Finding a target net spin moment per atom for MnFe2Ni3 (P2/m) by varying the biaxial strain in the (001) plane

We want to find the biaxial strain in the (001) plane at which MnFe2Ni3 (P2/m) has a net spin moment per atom of 1.43 μB, allowing 0.01 μB either way. Each run is a calculation with PBEsol in VASP 6.6.1. Runs are available at -2.25, -1.5, -0.75 and 0 % and at no other settings.

Starting at 0 %, the calculation returns 1.47 μB.
The value from the first run, made at the end of the range, is too high. The remaining settings all lie on one side, so -0.75 % comes next. It yields 1.43 μB.
This is within the tolerance of the target, so the search ends here after two runs.